Finding the right strain along [001] under uniaxial stress for a target transverse strain in TaAlO4 (Cmc2_1)

For TaAlO4 (Cmc2_1), I searched for the strain along [001] under uniaxial stress that sets its transverse strain to 0.3 %, within 0.1 %, using PET-OMat-S in UPET. Only the following settings could be computed: -3, -1.5, +1.5 and +3 %.

I began with +1.5 %, which gives −0.3 %. So far the value was too low. It is well established that a crystal that is stretched in one direction usually shrinks across it, so the next setting to try was −3 %, and it gave 0.6 %. Fitting a straight line to the last two runs points to about −1.5 %. The nearest setting, −1.5 %, gives 0.3 %. This falls within the tolerance, and I stopped there.